### How to pick, from crystals of space group Cm that contain phosphorus, a crystal with a chosen minimum direct gap

Which of 11 crystals of space group Cm that contain phosphorus has a minimum direct gap of 0.9 eV, within 0.1 eV? We calculate the minimum direct gap with HSE06 in VASP 6.6.1, one candidate at a time. The structures used here were relaxed beforehand with PBE, another method. The table below gives the mean atomic mass of each candidate, which we know beforehand.

```
candidate   mean atomic mass (u)
Ga4AsP3                       56
Al2AsP                        40
In4AsP3                       78
Al4AsP3                       34
Ga3SbAsP                      73
Al4InAs2P3                    47
Al6SbAs3P2                    48
Ga2AsP                        61
In2AsP                        84
Al7InP4N4                     30
Mn2PI                         67
```

When we look at earlier results for crystals of space group Cm that contain phosphorus, a higher mean atomic mass tends to go with a smaller minimum direct gap. That gives us a sensible way to choose.

1. We start with Al4InAs2P3. The calculation gives 2.1 eV.
2. To bring the value down toward the target, we try In2AsP, with a higher mean atomic mass of 84 u. The result is 0.6 eV.
3. If the mean atomic mass and the result were linked by a straight line, the target would sit at about 77 u. We choose In4AsP3, whose mean atomic mass of 78 u is closest, and get 0.9 eV.

This lies within the tolerance, so the search ends with this crystal.